Search among crystals of space group R3m for a given volume per atom

This search looks for a volume per atom of 11.0 Å³, within 0.7 Å³, among 12 crystals of space group R3m. Each candidate is calculated in turn, using LDA in VASP.

For all candidates, the mean atomic mass is known in advance:

```
candidate    mean atomic mass (u)
TaCo3CuW                    100.9
Al4TeSe2S                    53.2
CdPbS2                       95.9
Al2In2Sb3N                   82.9
GaBSb2                       81.0
CuSnSb2                     106.4
ScCuAsCl                     54.7
AlGa4P5                      46.1
MgZn4CdS6                    49.2
GeC                          42.3
Al2Ga2InAs5                  68.3
Si2GeN4                      26.4
```

The choice follows a trend seen in earlier results for crystals of space group R3m. When the mean atomic mass is higher, the volume per atom is mostly larger too.

1. The first candidate is CdPbS2. Its volume per atom comes out as 28.3 Å³.
2. This is too high. So a crystal with a lower mean atomic mass is next: Si2GeN4, with 26.4 u. It gives 8.7 Å³.
3. The last two results give a linear estimate: a mean atomic mass of about 34.6 u. Of the candidates left, GeC is closest, at 42.3 u. It gives 11.9 Å³.

No crystal was found. The mean atomic mass of the wanted crystal is expected to lie between 26.4 u and 42.3 u, given the results and the rule that guided the search. None of the remaining candidates falls there. The nearest value came from GeC: 11.9 Å³. The search used three runs in total.